To find a crystal among 12 crystals of space group Cm that contain gallium with a formation energy of -0.16 eV/atom, within 0.02 eV/atom, the candidates were calculated one by one with SevenNet-l3i5, using SevenNet 0.13.0. The volume per atom of each candidate was already known from earlier calculations and is listed below.

```json
[
  {"candidate": "AlGa5PN5", "volume per atom (Å³)": 12.720},
  {"candidate": "AlGaIn2As4", "volume per atom (Å³)": 26.596},
  {"candidate": "AlGa5N6", "volume per atom (Å³)": 11.556},
  {"candidate": "CsRbGa6", "volume per atom (Å³)": 26.467},
  {"candidate": "Ga5InSb3As3", "volume per atom (Å³)": 27.500},
  {"candidate": "Ga2In3Sb3As2", "volume per atom (Å³)": 30.972},
  {"candidate": "AlGa5AsN5", "volume per atom (Å³)": 13.121},
  {"candidate": "GaInSbP", "volume per atom (Å³)": 27.972},
  {"candidate": "AlGa6As5P2", "volume per atom (Å³)": 22.788},
  {"candidate": "AlGaIn3Sb5", "volume per atom (Å³)": 33.790},
  {"candidate": "GaAlN2", "volume per atom (Å³)": 11.172},
  {"candidate": "Al2GaIn5As2P6", "volume per atom (Å³)": 24.880}
]
```

In selecting candidates, I relied on the trend found earlier for crystals of space group Cm that contain gallium: those with a larger volume per atom mostly showed a higher formation energy. The search began with Ga5InSb3As3, which gave -0.22 eV/atom. This was too low, so a crystal with a larger volume per atom was tried next: Ga2In3Sb3As2, with a volume per atom of 30.972 Å³. It gave -0.17 eV/atom. With this result the crystal being looked for had been found, after two runs.